I wanted to find the biaxial strain in the (001) plane at which the minimum optical phonon frequency of LaAlO3 (cubic perovskite) reaches 112.79 cm⁻¹, within 2.00 cm⁻¹, using PBEsol calculations in VASP 6.6.1. In this setup, runs are possible only at 0, +0.8, +1.6 and +2.4 %.

At 0 %, the first result was 150.71 cm⁻¹. Because the first result was too high at the extreme setting, only one side of the range is left to search. I took +1.6 % next and obtained 127.10 cm⁻¹. The linear estimate from the two latest runs is +2.57 %. Taking the nearest setting, +2.4 %, I obtained 113.63 cm⁻¹. The result lies within the tolerance of the target, so no further runs are needed.